InP (zinc blende): steering its density with the biaxial strain in the (001) plane

The task is to find the biaxial strain in the (001) plane at which InP (zinc blende) has a density of 4.780 g/cm³, within 0.008 g/cm³. Calculations with PBE+D4, run in VASP, provide the answer. The available runs cover -2, -1, 0, +1 and +2 % and nothing in between.

Starting from 0 %, the calculation gives 4.737 g/cm³. So far the result is too low, and stretching a crystal usually lowers its density. That points the search toward -2 %, where the value becomes 4.825 g/cm³.

A linear estimate from the last two results points to about -1.0 %. We run the nearest available setting, -1 %, and get 4.779 g/cm³. This result falls inside the tolerance, and the search stops here.